Question: at which strain along [0001] under uniaxial stress does the Fermi velocity of WMoN2 (P-3m1) reach 7.58 ×10⁵ m/s, within 0.02 ×10⁵ m/s? We answer this with rSCAN calculations in VASP 6.6.1. We did not relax the structures again here. They had already been relaxed with PBE. Only the settings -1.5, 0, +1.5 and +3 % are available for runs.

Run 1 is at 0 % and gives 7.53 ×10⁵ m/s. This is too low. One run does not show which way to go, so we try +3 % next. It gives 7.15 ×10⁵ m/s.

That step moved away from the target. Going the other way, we try -1.5 %. This gives 7.57 ×10⁵ m/s. That is close enough to 7.58 ×10⁵ m/s. We stop after three runs.